**Adjustment of biaxial strain in the (0001) plane to reach the required volume per atom of CrFeCo4Ge2 (R-3m)**

At which biaxial strain in the (0001) plane does the volume per atom of CrFeCo4Ge2 (R-3m) come to 11.52 Å³, within 0.03 Å³? Calculations with PBEsol in VASP answer this. Calculations can be carried out for -2, -1, 0, +1 and +2 % only, and at no other setting.

Run 1 at 0 %: 11.35 Å³.

The current value is too low. Since stretching a crystal usually gives it more volume, the next run uses +1 %. It gives 11.51 Å³. This is within tolerance of the target, and the search ends.